Here we search among 10 crystals of space group P-43m for a crystal with a shear modulus of 145 GPa, give or take 6 GPa. Each candidate is calculated separately with PBEsol in GPAW 26.7.0.

Before we start, it helps to look at what earlier calculations tell us. The following table gives the formation energy for each candidate.

| candidate | formation energy (eV/atom) |
|---|---|
| Zn3CdS4 | -0.7680 |
| K4SnS4 | -0.9756 |
| Lu3YPt4Sb4 | -1.1865 |
| Nb4Co4SiGe3 | -0.6171 |
| Si3SnC4 | 0.0836 |
| Rb4SnS4 | -0.9784 |
| Al4AsP3 | -0.5365 |
| Ge3C5 | 0.6794 |
| Cs4SnS4 | -1.0308 |
| CdHg3Te4 | -0.2213 |

To choose among the candidates, we rely on earlier results for crystals of space group P-43m. In those, a higher formation energy has mostly been accompanied by a higher shear modulus. A first calculation for CdHg3Te4 gives 14 GPa. The result is too low. Following our rule, we turn to Ge3C5, which has a higher formation energy of 0.6794 eV/atom, and obtain 180 GPa. The result is too high. Following our rule, we turn to Si3SnC4, which has a lower formation energy of 0.0836 eV/atom, and obtain 147 GPa. So this is the crystal we were looking for, with a result close enough to 145 GPa. The search took three runs.